The task is to find the biaxial strain in the (001) plane at which Sr3ZrTi2O9 (P4/mmm) has a strain normal to the plane of −1.4 %, within 0.2 %. I use PBE calculations in VASP for it. Keep in mind that the setup allows -3, -1.5, +1.5 and +3 % and nothing else.

The first run, at −3 %, gives 1.8 %. So far the value comes out too high. I choose −1.5 % next because a crystal that is stretched in a plane usually gets thinner across it, and it gives 0.9 %.

Drawing a straight line through the last two results, I expect the target near +2.3 %. I run the nearest available setting, +3 %, and get −1.5 %. It falls within the tolerance, which ends the search after three runs.